The aim of this search is to find the thickness of a film with (010) faces at which the band gap of MgGeN2 (Pna2_1) reaches 2.180 eV, within 0.010 eV. The question is answered with PBE calculations in GPAW. The calculations are possible at the settings 6.7, 10, 13.3 and 16.6 Å and at no others.

The search begins at 10 Å, where the result is 2.089 eV.

This falls short of the target. To learn which way the setting has to go, a second run is made at 13.3 Å, giving 2.145 eV.

Since the target has not yet been reached but the direction is correct, the next calculation goes further, to 16.6 Å, and gives 2.175 eV.

This result lies close enough to the target, so no further runs are needed.